# How to screen crystals of space group R-3m that contain sulfur for a target linear thermal expansion coefficient at 300 K

Using PET-OMAD-S in UPET, we will calculate the linear thermal expansion coefficient at 300 K of 11 crystals of space group R-3m that contain sulfur one by one until we find one at 23.3 ×10⁻⁶/K, allowing a deviation of 0.3 ×10⁻⁶/K.

Before we start, let's look at the formation energy of each candidate, as found in earlier calculations.

| candidate | formation energy (eV/atom) |
|---|---|
| CdPb3S4 | −0.5424 |
| RbBiS2 | −0.8189 |
| CsYS2 | −1.9176 |
| KBiS2 | −0.8367 |
| TlBiS2 | −0.4363 |
| AgBiS2 | −0.2709 |
| CsBiS2 | −0.8226 |
| InTlS2 | −0.5515 |
| RbYS2 | −1.9200 |
| NaYS2 | −1.9019 |
| RbScS2 | −1.7835 |

Here a trend helps: among crystals of space group R-3m that contain sulfur, a higher formation energy mostly goes with a larger linear thermal expansion coefficient at 300 K, according to earlier results. This guides which candidate to try next. The first candidate is InTlS2, and its linear thermal expansion coefficient at 300 K comes out as 19.3 ×10⁻⁶/K. That falls short, so the next candidate is AgBiS2, with a higher formation energy of −0.2709 eV/atom. Its result is 23.5 ×10⁻⁶/K. That value is close enough to the target of 23.3 ×10⁻⁶/K, and this crystal is the one the search was after. It took two runs.